### Determination of the thickness of a film with (10-10) faces that gives AlCu (R-3m) a specified density of states near the Fermi level

The aim is to determine at which thickness of a film with (10-10) faces the density of states near the Fermi level of AlCu (R-3m) reaches 0.333 states/eV per atom, within 0.005 states/eV per atom. This is addressed with calculations at the AM05 level in SIESTA 5.4.2. The geometries were not optimized with the present method. They had been relaxed with PBEsol in advance. Calculations are available only at 4.8, 5.6, 6.3 and 7.1 Å.

The search begins at 4.8 Å, where the result is 0.370 states/eV per atom. A value that is too high at the very edge of the range leaves only one direction open. Accordingly, 5.6 Å is tried next, with a result of 0.335 states/eV per atom. With this result inside the tolerance, the search is complete after two runs.